The question is which of 12 crystals that contain gold has a mean nearest-neighbour distance of 2.08 Å, within 0.04 Å. The mean nearest-neighbour distance is calculated with PBEsol in Quantum ESPRESSO, one candidate at a time. For every candidate, the mean atomic mass is already available. The list follows.

```
candidate              mean atomic mass (u)
RbAuTe (P6_3/mmc)                       137
AlAuN2 (R3m)                             63
Au2As2P (C2/m)                          115
CdAuPd6 (P4/mmm)                        118
Ag3Au3Sn2 (R3m)                         144
SrAu2As2 (P4/nmm)                       126
AuO2 (Fd-3m)                             76
TiAu (P4/nmm)                           122
TlAuO2 (R-3m)                           108
Ba2AuP (Heusler)                        126
Cs2AgAuCl6 (I4/mmm)                      78
AlGaAu (half-Heusler)                    98
```

The choice of candidate relies on earlier results for crystals that contain gold. In those results, the mean nearest-neighbour distance is mostly larger where the mean atomic mass is higher.

1. The search starts with AlAuN2. The result is 1.95 Å.
2. This lies below the target. Next is AuO2, whose mean atomic mass is higher, at 76 u. Its result is 2.10 Å.

AuO2 gives 2.10 Å, which meets the target.